**Which of the crystals that contain tin has the wanted longitudinal speed of sound**

This section searches 10 crystals that contain tin for one with a longitudinal speed of sound of 8.24 km/s. A deviation of 0.20 km/s is allowed. Each candidate is calculated separately with MACE-MPA-0 in MACE.

Earlier calculations provide the volume per atom of all candidates. These values are listed below.

| candidate | structure | volume per atom (Å³) |
|---|---|---|
| Zr2GeSnO8 | I-42m | 11.272 |
| Si3GeSnC5 | C222_1 | 11.939 |
| ZnCdSn4O10 | Amm2 | 14.099 |
| Si3Ge4Sn3 | Cm | 25.623 |
| AgAuPd2Sn | P3m1 | 19.594 |
| CsKSnH6O6 | R3 | 12.563 |
| Si3GeSn | R3m | 23.764 |
| Co4GeSn | P-6m2 | 12.709 |
| Ti2Sn3O10 | P4_2/mnm | 11.787 |
| SnSiO4 | P2_12_12 | 9.988 |

The choice of candidate follows earlier results. For crystals that contain tin, the longitudinal speed of sound mostly falls as the volume per atom rises. First, ZnCdSn4O10 is calculated. The result is 5.63 km/s. The value lies below the target. A crystal with a smaller volume per atom is therefore next. This is SnSiO4, at 9.988 Å³. The result is 8.14 km/s. The result lies within the tolerance. This crystal is the answer, found after two runs.